Which of 9 crystals that contain magnesium has a band gap of 4.54 eV, within 0.10 eV, is determined by calculating the band gap of one candidate at a time with PBEsol in SIESTA. The candidates and their formation energy, known from earlier calculations, are as follows.

```
candidate  structure  formation energy (eV/atom)
MgFeO3           R-3                     -2.0313
Mg4Ta2O9         P-3                     -2.8637
MgZnCd4N4     P4/mmm                      0.1341
MgHfO3          Pnma                     -3.2790
MgZnCd2O4       Amm2                     -1.5786
MgAl10In        C2/m                      0.0384
Mg6As3P         R-3m                     -0.4144
Mg3Sn           Cmmm                     -0.1183
MgS        rock salt                     -1.6170
```

For crystals that contain magnesium, earlier results indicate that the band gap is mostly smaller where the formation energy is higher. This trend is used to select the next candidate.

Starting with Mg6As3P, the calculated band gap is 0.53 eV.

The result is too low. The next candidate therefore has a lower formation energy: MgHfO3, at -3.2790 eV/atom, which gives 4.47 eV.

With this result the target of 4.54 eV is met within the tolerance, and the search among the crystals ends here.